This section searches 11 crystals of four elements for a formation energy of -0.595 eV/atom, with a tolerance of 0.100 eV/atom. The formation energy is calculated for each candidate in turn, with PBEsol in GPAW. The candidates and their mean nearest-neighbour distance, as found in earlier calculations, are as follows.

| candidate | structure | mean nearest-neighbour distance (Å) |
|---|---|---|
| MnH4Cl2O2 | C2/m | 1.370 |
| AlCdPS | R3m | 2.367 |
| NbPb2BiO6 | P4/mmm | 2.218 |
| Sc2SiGeO7 | Cm | 1.763 |
| TiWSi2Ge2 | C2 | 2.545 |
| In2SiGeO7 | Cm | 1.773 |
| Ta3Si3Ge5C | P3m1 | 2.327 |
| In4AsPN2 | P-42m | 2.306 |
| Zr2SiGeO8 | Pm | 1.905 |
| Co2Pd2Si3Ge | Pm | 2.315 |
| AlIn3Hg2Te8 | C2 | 2.745 |

The choice is guided by a trend seen in earlier results for crystals of four elements: those with a larger mean nearest-neighbour distance mostly show a higher formation energy.

The search starts with TiWSi2Ge2, whose formation energy comes out as -0.357 eV/atom.

Too high, so AlCdPS is tried next, with a smaller mean nearest-neighbour distance of 2.367 Å. Its result is -0.624 eV/atom.

With this result the target is met, and the search among the crystals is complete.